# Finding the biaxial strain in the (001) plane that sets the in-plane stress of Cu2ZnSnSe4 (I-42m)

This search finds the biaxial strain in the (001) plane for which the in-plane stress of Cu2ZnSnSe4 (I-42m) equals 0.5 GPa within 0.1 GPa. Calculations: PET-MAD-S 1.6, UPET. The search is limited to -1.6, -0.8, +0.8 and +1.6 %. Runs at other settings are not possible.

The first run, at −1.6 %, gives −1.2 GPa. The value so far is too low. Since more stretching needs more tensile stress, the next setting is +0.8 %. It gives 0.5 GPa. That matches 0.5 GPa within the tolerance, and the search is done.